We look for the strain along [110] under uniaxial stress that brings the uniaxial stress of GePbC2 (P-4m2) to −1.50 GPa, with a tolerance of 0.30 GPa. Each run uses r2SCAN in VASP 6.6.1. Only the settings -2, -1, +1 and +2 % are available for runs.

At +2 %, the first calculation yields 3.52 GPa. So far the result is too high. We know that more stretching needs more tensile stress. This tells us which side to search, and the next run uses +1 %, which gives 1.75 GPa. The last two runs, joined by a straight line, suggest about −0.8 %. The closest available choice is −1 %, and it yields −1.70 GPa. With this result the search is complete.